We have 8 crystals that contain selenium and want one whose effective electron mass is 0.244 mₑ, plus or minus 0.006 mₑ. One candidate at a time, we calculate it with PBEsol+D3(BJ) in GPAW. Just so it's clear, the relaxation of the structures was done earlier, with PBEsol. Each candidate's band gap is already known from earlier calculations, and the table shows them.

```
candidate	band gap (eV)
Zn4SeS3 (P-43m)	1.807
Zn4CdSe5 (R3m)	0.824
Ge3SnSe8 (C2)	1.261
Cd10TeSe8S (Cm)	0.328
GeSnSe2S2 (C2)	1.528
Cd4SeS3 (P-43m)	0.860
Cd3SeS2 (I-4m2)	0.755
MgCd2Se3 (Imm2)	1.090
```

So for crystals that contain selenium, the earlier results suggest a rule: when the band gap is larger, the effective electron mass is mostly larger too. We use that to pick candidates.

So we try Cd10TeSe8S first, and the effective electron mass is 0.050 mₑ.

The value is below the target, so we move to GeSnSe2S2, with its larger band gap of 1.528 eV. It gives 0.248 mₑ.

This result falls within the tolerance, which makes this crystal the one being looked for.